## Biaxial strain in the (010) plane as a control on the minimum direct gap of LaGaO3 (Imma)

Using r2SCAN+D4 in the unnamed plane-wave code, we look for the biaxial strain in the (010) plane that brings the minimum direct gap of LaGaO3 (Imma) to 4.27 eV, allowing a tolerance of 0.01 eV. Calculations are available only at the following settings: -0.75, 0, +0.75 and +1.5 %.

Starting at 0 %, the result is 4.37 eV. Being above the target, this result calls for a second run to fix the direction. At -0.75 %, the value is 4.41 eV.

Fitting a straight line to the last two results gives an estimate of about +1.88 %. The nearest available choice is +1.5 %, where the calculation returns 4.27 eV. The value falls within the tolerance, and the search stops here, having used three runs.